### Selecting from crystals that contain vanadium a crystal with a required density

Out of 11 crystals that contain vanadium, I looked for one with a density of 11.3 g/cm³, within 0.2 g/cm³. Each candidate was calculated in turn using PBE in VASP 6.6.1. The table below gives the mean atomic mass of every candidate, which was known beforehand.

| candidate | mean atomic mass (u) |
|---|---|
| HfVN2 (P-3m1) | 64 |
| NbVMo2O8 (Cmm2) | 39 |
| NbVCN (R3m) | 42 |
| TaV2MoCN3 (P3m1) | 54 |
| Nb3VCN3 (Pmm2) | 48 |
| Ta3V3N4 (P4mm) | 75 |
| HfTiV2Si8 (Cm) | 46 |
| NbV3C4 (Cmmm) | 37 |
| Zr2HfVO8 (Pmm2) | 45 |
| Ta2NbVC4 (P-6m2) | 69 |
| VWSi2 (Pmm2) | 73 |

In earlier results for crystals that contain vanadium, the mean atomic mass and the density mostly rise together, with a higher mean atomic mass going with a higher density, and this guided the choice.

1. The first candidate is NbVMo2O8, and its density comes out as 5.8 g/cm³.
2. As this is too low, a crystal with a higher mean atomic mass was needed, and VWSi2, at 73 u, gives 8.6 g/cm³.
3. The value is below the target, so the next candidate has a higher mean atomic mass. This is Ta3V3N4 (75 u), which gives 11.3 g/cm³.

Since this is within the tolerance, the search ended here with the crystal that was being looked for, having needed three runs.